The target is a work function of 4.00 eV, within 0.04 eV, and the candidates are 9 films that contain aluminium. Calculations with r2SCAN in VASP 6.6.1 are run for one candidate after another. For each candidate, the mean nearest-neighbour distance is already known from previous calculations and is listed below.

```json
[
  {"candidate": "Sc3Al(0001)", "crystal structure": "P6_3/mmc", "film": "9.9 Å", "mean nearest-neighbour distance (Å)": 3.0195},
  {"candidate": "Al3CoNiCu(010)", "crystal structure": "Amm2", "film": "8.2 Å", "mean nearest-neighbour distance (Å)": 2.4416},
  {"candidate": "AlMoB(001)", "crystal structure": "Cmcm", "film": "4.6 Å", "mean nearest-neighbour distance (Å)": 2.1358},
  {"candidate": "Al2CoNi(100)", "crystal structure": "P2_1", "film": "4.6 Å", "mean nearest-neighbour distance (Å)": 2.3457},
  {"candidate": "Al2NiRh(110)", "crystal structure": "P4/mmm", "film": "8.3 Å", "mean nearest-neighbour distance (Å)": 2.4669},
  {"candidate": "Sc2Al(10-10)", "crystal structure": "P6_3/mmc", "film": "12.6 Å", "mean nearest-neighbour distance (Å)": 2.8806},
  {"candidate": "AlGaNi2(110)", "crystal structure": "Heusler", "film": "4.1 Å", "mean nearest-neighbour distance (Å)": 2.4657},
  {"candidate": "Al2Ru(010)", "crystal structure": "Fddd", "film": "6.0 Å", "mean nearest-neighbour distance (Å)": 2.5548},
  {"candidate": "AlWMo(100)", "crystal structure": "I4mm", "film": "6.5 Å", "mean nearest-neighbour distance (Å)": 2.5456}
]
```

Among films that contain aluminium, a larger mean nearest-neighbour distance has mostly gone with a smaller work function in earlier results. This trend guides the choice of candidates.

1. The first candidate is AlGaNi2(110), with a calculated work function of 4.86 eV.
2. The result is above the target. The search therefore moves to a crystal with a larger mean nearest-neighbour distance, Sc2Al(10-10) (2.8806 Å), which gives 3.69 eV.
3. Because the value is too low, the search turns to Al2Ru(010), which has a smaller mean nearest-neighbour distance (2.5548 Å). The calculation gives 4.82 eV.

At this point the workflow stops. The rule used to choose candidates, together with the results gathered, places the wanted mean nearest-neighbour distance between 2.5548 Å and 2.8806 Å. None of the candidates not yet computed has a value in that interval, so no further run is started. The nearest result was that of Sc2Al(10-10), 3.69 eV.